The aim is to find the pressure at which MgHgTe2 (I-42d) has a density of 5.89 g/cm³, to within 0.02 g/cm³. The runs use PBEsol in the unnamed plane-wave code. The settings available for the runs are 0, 1, 2 and 3 GPa, and no others.

At 2 GPa, the first result is 6.16 g/cm³. The current value is too high. From physics, pressure raises the density. That points us to 0 GPa, and the run gives 5.88 g/cm³. That result is close enough to the target of 5.89 g/cm³, and we stop after two runs.